Screening crystals of space group P3m1 for a target maximum atomic spin moment

The search covers 9 crystals of space group P3m1 and looks for a maximum atomic spin moment of 1.50 μB, allowing 0.06 μB. Candidates are calculated singly with PBEsol, using CP2K. The geometries entering the workflow had already been relaxed using PBE+D3(BJ), not the method of the property calculations. As a starting point, the workflow draws on earlier calculations of the density of states near the Fermi level, listed here for every candidate.

| candidate | DOS within 0.2 eV of the Fermi level (states/eV per atom) |
|---|---|
| ReMoSeS3 | 0.6 |
| VSn2Se2S4 | 0.3 |
| VReSe2S2 | 0.9 |
| TaReSe3S | 0.7 |
| VSbS4 | 0.5 |
| TiMoTeS3 | 0.6 |
| TaReSeS3 | 0.7 |
| VPtSe3S | 0.5 |
| ReMoSe3S | 0.6 |

In earlier results for crystals of space group P3m1, crystals whose density of states near the Fermi level is higher mostly have a maximum atomic spin moment that is smaller, which serves as a guide for the selection.

The first calculation, for TiMoTeS3, yields 0.30 μB. Since the result lies below the target, a crystal with a lower density of states near the Fermi level is taken next: VSn2Se2S4, at 0.3 states/eV per atom, which gives 1.49 μB. Since the result lies within the tolerance around the target of 1.50 μB, this crystal is the one sought, and the search is complete.